The aim is to find, among 9 crystals of space group Pm-3m, a crystal with an elastic constant C11 of 452.9 GPa, to within 20.0 GPa. Each candidate is calculated in turn with BEEF-vdW in VASP. I start from the mean nearest-neighbour distances of the candidates, which earlier calculations provide:

| candidate | mean nearest-neighbour distance (Å) |
|---|---|
| Y3AlO | 2.56 |
| Y3InO | 2.60 |
| Hf3CuN4 | 2.25 |
| Hf3CdN4 | 2.30 |
| Y3ScO | 2.64 |
| Y3GaO | 2.55 |
| Ca3GeO | 2.58 |
| Ti4C3N | 2.16 |
| Ba3InO | 3.00 |

Guide for the choice: in earlier results for crystals of space group Pm-3m, crystals with a larger mean nearest-neighbour distance have mostly had a lower elastic constant C11. Starting with Ti4C3N, I obtain 539.0 GPa. That is too high, so I turn to a crystal with a larger mean nearest-neighbour distance: Hf3CuN4, at 2.25 Å. It gives 468.6 GPa. The result is close enough to 452.9 GPa. I take this crystal as the answer.